The aim is to find the pressure that gives MgTiO3 (R-3) a band gap of 3.681 eV, within 0.004 eV. This is worked out with a series of calculations using PBEsol in CP2K 2026.2. Only 0, 3, 6 and 9 GPa are available as settings for the runs.

To begin with, a run at 0 GPa gives 3.622 eV.

The opening run sat at one end of the range of settings, and its value was too low. With only one direction left to explore, we move to 6 GPa, which produces 3.680 eV. That is close enough, and the search ends.